Runs with HSE06 in VASP are used to find the biaxial strain in the (0001) plane at which GaAs (wurtzite) reaches a minimum direct gap of 1.15 eV. A deviation of up to 0.01 eV is accepted. These calculations start from structures already relaxed with PBEsol. We can run at -1.5, -0.75, 0, +0.75 and +1.5 %. No other settings are possible.

The first run, at 0 %, gives 1.28 eV. This is too high. One run does not show which way to go. A second run at −0.75 % gives 1.33 eV. Drawing a straight line through the last two results gives about +1.95 %. The nearest setting we can use is +1.5 %. There the value is 1.15 eV. The tolerance is met, so the search ends. It took three runs in total.